I search 10 crystals that contain bismuth for a formation energy of −2.443 eV/atom, allowing 0.100 eV/atom. One candidate at a time, I compute the formation energy with PBEsol in VASP. Here is the volume per atom of each candidate as known from earlier calculations.

```
candidate      structure  volume per atom (Å³)
MnCrBiP             P3m1                16.636
Sr2TiBiO6         P4/mmm                13.884
ScSn2BiO6         P4/mmm                13.998
La2NiBiO6         P4/mmm                13.670
AlGa7Bi8           P-4m2                31.764
Sc2InBiN4         P4/mmm                12.972
Li4TaNb2BiO12         R3                10.756
Ni6Ag2BiSb          Pmm2                15.147
In2Pd3Bi2           C2/m                21.512
AlIn3Bi2P2            P1                29.496
```

I choose using a trend from earlier results for crystals that contain bismuth: where the volume per atom is larger, the formation energy is mostly higher as well.

My first choice is AlGa7Bi8, which gives 0.063 eV/atom. To bring the value down I need a smaller volume per atom, so I calculate Ni6Ag2BiSb (15.147 Å³) and find 0.212 eV/atom. This is against the rule of thumb: Ni6Ag2BiSb lies further from the target. Other factors besides the volume per atom matter, so I keep searching. To bring the value down I need a smaller volume per atom, so I calculate Sc2InBiN4 (12.972 Å³) and find −0.667 eV/atom. The value is too high, so the next candidate is Li4TaNb2BiO12, with a smaller volume per atom of 10.756 Å³. It yields −2.351 eV/atom. This crystal meets the requirement, and the search ends.